Which of 14 films with (010) faces has an ionisation energy of 5.15 eV, within 0.05 eV? To answer this, the ionisation energy is calculated for one candidate at a time with PBE in VASP 6.6.1.

Values of the band gap, taken from earlier calculations, are shown for every candidate in the table.

```
candidate             crystal structure                    film  band gap (eV)
Al2GaIn2As5(010)                     Cm                   4.2 Å           1.72
Sn2Sb2Se5(010)                       Cm                   5.9 Å           1.15
Si4SeO7(010)                          –  9 Å, Se at the surface           0.67
Al2InP2N(010)                         –  12 Å, N at the surface           0.54
Zn2SeS(010)                      Pmc2_1                  13.7 Å           1.66
SiGeN2O(010)                         Cm                   7.5 Å           1.45
Si2GeC(010)                          Cm                   3.4 Å           0.83
Zn2Cd2Hg2Te3Se3(010)                  –  9 Å, Se at the surface           0.81
Ga2S3(010)                           Cc                  13.1 Å           1.73
AlGa2As3(010)                      Imm2                  18.3 Å           0.95
K2Au2GeSe4(010)                    Fddd                  14.0 Å           1.43
Zn2Cd3S5(010)                        Cm                   8.1 Å           1.89
GaInAsP(010)                         Cm                   8.2 Å           1.30
GaAlN2(010)                      Pmc2_1                  16.5 Å           2.17
```

Earlier results for films with (010) faces show that those with a larger band gap mostly have a higher ionisation energy, and this guides the choice. First in line is AlGa2As3(010). Its calculated ionisation energy is 5.06 eV. Since the result falls short of the target, the next candidate is Sn2Sb2Se5(010), with a larger band gap of 1.15 eV. Its result is 4.80 eV. Contrary to the rule of thumb, Sn2Sb2Se5(010) gives a value further from the target, which shows that the band gap is not the only factor. Further candidates are calculated. Because the last result is too low, SiGeN2O(010) is chosen next for its larger band gap, 1.45 eV. It yields 6.50 eV. According to a linear estimate from the last two results, the target corresponds to a band gap of about 1.21 eV. The nearest remaining candidate is GaInAsP(010), at 1.30 eV, which yields 5.19 eV. In total four runs were needed to find the crystal that was looked for.